This search goes through 9 crystals that contain magnesium to find one with an effective hole mass of 0.52 mₑ within 0.09 mₑ. The calculations use PBE in CP2K, one crystal at a time. The geometries were taken from an earlier relaxation with PBEsol. The table below gives the minimum direct gap of the candidates, as obtained in earlier calculations.

| candidate | minimum direct gap (eV) |
|---|---|
| MgO (R-3m) | 4.1 |
| Mg2HfSnO6 (R3) | 3.6 |
| MgTi2P2O10 (P2_1/c) | 3.3 |
| Mg4Zn4Se3S5 (R3m) | 1.8 |
| MgZn3Se4 (Pm) | 1.5 |
| Mg3CdO4 (Cm) | 2.0 |
| Mg2GeSnN4 (Pc) | 2.0 |
| CaMgTi2O6 (I-42m) | 2.4 |
| MgAlInO4 (R3m) | 2.9 |

In earlier results for crystals that contain magnesium, crystals with a larger minimum direct gap were mostly found to have a larger effective hole mass. This is taken into account when selecting the next candidate. We start with MgTi2P2O10, which gives 2.76 mₑ. This is too high, so a crystal with a smaller minimum direct gap is next: MgZn3Se4, whose minimum direct gap is 1.5 eV. It gives 0.31 mₑ. From a linear estimate through the last two results, the target lies near a minimum direct gap of 1.7 eV. The closest remaining candidate is Mg4Zn4Se3S5, at 1.8 eV, which gives 0.44 mₑ. Since this is within the tolerance of the target, no further crystals need to be examined.